**Search over strain along [001] under uniaxial stress for a chosen minimum direct gap of LaTiAlPbO6 (F-43m)**

I want the strain along [001] under uniaxial stress that brings the minimum direct gap of LaTiAlPbO6 (F-43m) to 2.683 eV, within 0.006 eV, and I find it through PBEsol calculations in GPAW. The workflow only runs at a fixed set of settings, so I can choose among 0, +1, +2 and +3 % and no other values.

The first run, at 0 %, gives 2.723 eV.
Because the first run, at the end of the range, gave a value that was too high, I could only move in one direction. I chose +2 % and obtained 2.644 eV.
From the last two runs, a linear estimate gives roughly +1.0 %. I use +1 %, as close as the settings allow, and get 2.685 eV.
The value is within the tolerance, which completes the search in three runs.